The task is to set the biaxial strain in its plane so that the mean nearest-neighbour distance of BN (single layer) is 1.463 Å, give or take 0.002 Å. We use Tersoff calculations in LAMMPS. The runs are limited to 0, +0.75, +1.5 and +2.25 %.

The first run is at +0.75 %. It gives 1.453 Å.

The value so far is too low. We know that stretching a crystal usually moves its atoms apart. So the next run used +2.25 %. It gave 1.475 Å.

A linear estimate from the last two runs gives about +1.43 %. The closest setting we have is +1.5 %. The run there gives 1.464 Å.

This is within the tolerance, and the search is finished.